The question for InSe (P-6m2) is this: at which biaxial strain in the (0001) plane does its volume per atom come to 29.156 Å³, within 0.070 Å³? Calculations with PBE+D3(BJ) in VASP will tell us. The only settings at which we can run the calculation are -2, -1, 0, +1 and +2 %.

We begin at 0 %, where the calculation yields 29.320 Å³.

To correct a value that is too high, we use the fact that stretching a crystal usually gives it more volume. It points to -1 % as the next setting, for which we find 28.962 Å³. The search ends without a setting that hits the target. The results for the neighbouring settings -1 % and 0 % bracket 29.156 Å³, but neither lies within the tolerance. Interpolating linearly between them, the target would be reached at about -0.5 %, while the closest actual result is that of 0 %, 29.320 Å³.